Search among crystals that contain arsenic for a target density

We have been working through 9 crystals that contain arsenic to find one with a density of 2.78 g/cm³, within 0.06 g/cm³, by calculating the density of each candidate in turn with SevenNet-l3i5 in SevenNet.

The following table lists the candidates together with their mean atomic mass, known in advance.

| candidate | mean atomic mass (u) |
|---|---|
| Ga3In2As5 (C2) | 81.34 |
| Ga2In2SbAs3 (Cm) | 89.45 |
| AlGa4As4N (I-4m2) | 61.96 |
| Al2BSb2As (P3m1) | 63.87 |
| KCuAs (P6_3/mmc) | 59.19 |
| BiSbAsPO8 (Pm) | 47.05 |
| AlGaIn3As3N2 (Cm) | 69.39 |
| Li6AsPO8 (P23) | 17.22 |
| Y2BeAs2Te (P-6m2) | 77.38 |

Within crystals that contain arsenic, earlier results show the mean atomic mass and the density rising together for the most part, with a higher mean atomic mass mostly meaning a higher density, and this informed the order of the search. We began with AlGa4As4N and obtained a density of 4.95 g/cm³. Since the value lay above the target, the next candidate was Li6AsPO8, which has a lower mean atomic mass of 17.22 u, and its calculation returned 2.76 g/cm³. This is the crystal that was sought, so the search ended here after two runs.